The task is to find the biaxial strain in the (001) plane that gives ZnCdSeS (Pmm2) a mean nearest-neighbour distance of 2.4745 Å within 0.0010 Å. Each run is a PBE calculation in VASP 6.6.1. Runs are restricted to the following settings: -1.6, -0.8, 0, +0.8 and +1.6 %.

Starting at 0 %, the result is 2.4629 Å. So far the value is too low. The next setting follows from the fact that stretching a crystal usually moves its atoms apart, which points to +1.6 %. Its result is 2.4746 Å.

This is close enough to 2.4745 Å, and the search ends after two runs. The runs, interpolated, place exactly 2.4745 Å at around +1.586 %.